## Biaxial strain in the (001) plane needed for a given mean nearest-neighbour distance in InBSbAs (Pmm2)

Calculations with PBEsol, run in VASP 6.6.1, were used to find the biaxial strain in the (001) plane that brings the mean nearest-neighbour distance of InBSbAs (Pmm2) to 2.289 Å, allowing a deviation of 0.001 Å. For this question the available runs cover -1, -0.5, 0, +0.5 and +1 % only.

The search begins at 0 %, where the result is 2.284 Å. The value so far is too low, and since stretching a crystal usually moves its atoms apart, the next setting to try is +1 %, which gives 2.291 Å. A straight line through the last two runs reaches the target at about +0.71 %. The nearest available setting is +0.5 %, which gives 2.288 Å. With this the result falls inside the tolerance, so no further runs are needed.